The aim is to find, among 16 crystals of space group Amm2, a crystal whose formation energy is -0.497 eV/atom, to within 0.090 eV/atom. Candidates are calculated one after the other using PBEsol in the unnamed code.

For each candidate, the mean nearest-neighbour distance is known from earlier calculations:

```
candidate    mean nearest-neighbour distance (Å)
Ta3CN2                                      2.08
Nb6PbSe16                                   2.51
SnTeO5                                      1.91
K2TiWO6                                     1.99
W2SiGe3                                     2.65
Y3Mg3AgAu2                                  2.86
ZrHf3CN3                                    2.26
ZrTi2WSi8                                   2.51
ZrNbW2N2                                    2.07
Sr2ZrGeO6                                   2.05
YBi3Se2O4                                   2.45
NaZr2FeO6                                   2.01
Al2Ga2SbAs3                                 2.48
Ta2V3CN4                                    2.11
Ga4AsP3                                     2.37
SrCaSn2O6                                   2.12
```

Among crystals of space group Amm2, a larger mean nearest-neighbour distance has mostly gone with a higher formation energy in earlier results. That is a useful guide for picking the next candidate.

The search starts with Sr2ZrGeO6, which gives -2.820 eV/atom.

Too low. Moving to a larger mean nearest-neighbour distance, the next choice is Y3Mg3AgAu2 (2.86 Å), which yields -0.342 eV/atom.

That is above the target. Next comes W2SiGe3, with a smaller mean nearest-neighbour distance of 2.65 Å, and it gives -0.117 eV/atom.

The result for W2SiGe3 moved away from the target, against the rule of thumb, so the mean nearest-neighbour distance is not all that counts. The search goes on. To bring the value down, a crystal with a smaller mean nearest-neighbour distance is needed. Nb6PbSe16, with a mean nearest-neighbour distance of 2.51 Å, gives -0.447 eV/atom.

So this is the crystal in question, and the search stops after four runs.